# Tuning the lattice parameter c of In2AsP (P3m1) by share of In replaced by Ga

At which share of In replaced by Ga does the lattice parameter c of In2AsP (P3m1) reach 7.01 Å, within 0.02 Å? Calculations with PET-OMat-S in UPET answer this. Values are available at 0, 16.7, 66.7, 83.3 and 100 %. Other settings have no entries.

We start at 66.7 %. This gives 6.69 Å. This is below the target, and the direction is not yet known. The next run is at 16.7 % and gives 6.96 Å. The last two runs give a linear estimate of about 7 %. The next run is at 0 %, the nearest available setting. It gives 7.04 Å. The search ends without a match. The target, 7.01 Å, falls between the results for 0 % and 16.7 %. These are neighbouring settings, but neither is close enough. 0 % comes closest, at 7.04 Å. Linear interpolation puts the target near 6 %.

The runs are listed here in the order they were made.

```
share replaced (%)  c (Å)
66.7                 6.69
16.7                 6.96
0                    7.04
```